# Finding the biaxial strain in the (001) plane at which Li2Se (antifluorite) reaches a target volume per atom

Question: at which biaxial strain in the (001) plane does the volume per atom of Li2Se (antifluorite) reach 17.575 Å³, within 0.030 Å³? Calculations with PBEsol in Quantum ESPRESSO 7.5 answer it. Runs are possible only at 0, +0.5, +1 and +1.5 %.

At 0 %, the first result is 17.524 Å³. The current result is too low. It is known that stretching a crystal usually gives it more volume. This points to +0.5 %, which gives 17.653 Å³. 0 % and +0.5 % sit next to each other in the list of settings. Their results enclose 17.575 Å³, but each misses it by more than the tolerance. The search stops here with 0 % as the closest, at 17.524 Å³. A straight line between the two points crosses the target near +0.20 %.